**Finding the pressure that gives FeNiPd2 (P2/m) a chosen mean nearest-neighbour distance**

For FeNiPd2 (P2/m), a mean nearest-neighbour distance of 2.578 Å is targeted, with a tolerance of 0.002 Å. The pressure is varied, and each setting is calculated with PBEsol in GPAW. Runs could be carried out at 0, 4, 8 and 12 GPa and at no other setting.

The search begins at 0 GPa, which gives 2.608 Å. The last result was too high. The correction follows from the fact that pressure usually brings the atoms closer together. The next run was made at 4 GPa. This gave 2.593 Å.

A straight line through the last two runs reaches the target at about 8.0 GPa. The nearest available setting is 8 GPa, which gives 2.578 Å. This result lies within the tolerance, so the search ends here.